At which biaxial strain in the (001) plane does the band gap of ZnCr2O4 (spinel) reach 0.694 eV, within 0.010 eV? PBEsol calculations in the unnamed code answer this. The set of possible settings consists of -2.4, -1.2, 0, +1.2 and +2.4 % and nothing in between.

A first run at 0 % returns 0.776 eV. That is too high, and one run does not show which way to go, so we try +1.2 %. It gives 0.789 eV. Since the step went the wrong way, we go to -2.4 % on the other side and get 0.600 eV. The target lies between the results at -2.4 % and 0 %, so we run at -1.2 %, between them. It gives 0.694 eV. That is close enough to the target 0.694 eV, and the search ends. It takes four runs in total.

All runs from the steps above appear below, in the order of calculation.

| strain (%) | band gap (eV) |
|---|---|
| 0 | 0.776 |
| 1.2 | 0.789 |
| -2.4 | 0.600 |
| -1.2 | 0.694 |